The aim is to find the biaxial strain in the (100) plane at which the strain normal to the plane of ReMoO6 (Cmmm) comes to 0.6 %, within 0.1 %, using PET-MAD-S 1.6 calculations in UPET 0.3.1. The accessible settings are limited to -1.5, -0.75, +0.75 and +1.5 %, and no intermediate values can be run.

At +0.75 %, the first run gives −0.3 %. Physically, a crystal that is stretched in a plane usually gets thinner across it. The value so far being too low, the next run uses −0.75 % and produces 0.3 %.

Drawing a straight line through the last two results points to about −1.50 %. At −1.5 %, the nearest setting available, the result is 0.6 %. Here the result falls within the tolerance, which concludes the search.